Band gap among crystals that contain arsenic

Which of 10 crystals that contain arsenic has a band gap of 1.1 eV, within 0.1 eV? Candidates are calculated one by one with WC in GPAW. All structures were relaxed with r2SCAN before these calculations. The table lists the known mean atomic mass of each candidate.

| candidate | mean atomic mass (u) |
|---|---|
| SrPd2As2 (I4/mmm) | 90.1 |
| GaAlAs2 (Cm) | 61.6 |
| Al3AsPN (Imm2) | 33.5 |
| AlInAs2 (R3m) | 72.9 |
| AlIn2As3 (Pm) | 80.2 |
| Ca4SnAs (I4mm) | 59.0 |
| In2AsN (P-4m2) | 79.6 |
| AgHgAsS3 (Cc) | 79.9 |
| CdPbAsP (Cc) | 106.4 |
| AlAsO4 (I-4) | 27.7 |

For crystals that contain arsenic, a higher mean atomic mass has mostly gone with a smaller band gap in earlier results. That trend steers the selection.

1. The first crystal calculated is AlInAs2, with a band gap of 0.5 eV.
2. This lies below the target. A crystal with a lower mean atomic mass is tried next: GaAlAs2, at 61.6 u. The result is 1.1 eV.

This crystal is the one the search was looking for.